Here the pressure is varied until the density of Ga2TeSe (P-6m2) comes to 6.2 g/cm³, allowing 0.1 g/cm³ either way. Each run is a PBE+D3(BJ) calculation in GPAW. The set of settings is fixed at 0, 2, 4 and 8 GPa, and runs outside that set are not possible.

I started at 0 GPa, which gives 5.3 g/cm³. The value so far is too low. Since pressure raises the density, the next setting to try is 2 GPa, which gives 5.6 g/cm³. Still short of the target, though moving the right way, so I continued to 8 GPa, which gives 6.2 g/cm³. That is within tolerance of the target, so the search stops here.